A volume per atom of 10.44 Å³, within 0.01 Å³, is targeted for AlN (wurtzite) by varying the strain along [1-100] under uniaxial stress. All runs were made in UPET 0.3.1 with PET-OMAD-S. Calculations can be carried out at -0.5, 0, +0.5 and +1 % only.

The initial run was done at 0 % and yields 10.47 Å³. The value so far is too high. Since stretching a crystal usually gives it more volume, the next run uses -0.5 %, which gives 10.44 Å³. The target of 10.44 Å³ is thus met within tolerance, and the search stops here.